The question for Y (fcc) is at which volume per atom its pressure reaches 0.2 GPa, within 0.5 GPa. We are answering it with BLYP calculations in the unnamed plane-wave code. Runs are only possible at 29.452, 30.691, 32.129, 33.468, 34.808, 36.146 and 37.484 Å³.

Starting from 37.484 Å³, we get -3.5 GPa. So far the result is too low. Since a smaller volume means a higher pressure, we moved to 36.146 Å³ next, and that gave -2.5 GPa. A linear estimate from the last two runs points to about 32.5 Å³. The nearest available setting is 32.129 Å³, and it gives 1.6 GPa. From the last two points, a straight line hits the target at roughly 33.5 Å³. The closest setting on offer is 33.468 Å³, with a result of 0.0 GPa. With that inside the tolerance, we can stop. The search used four runs altogether.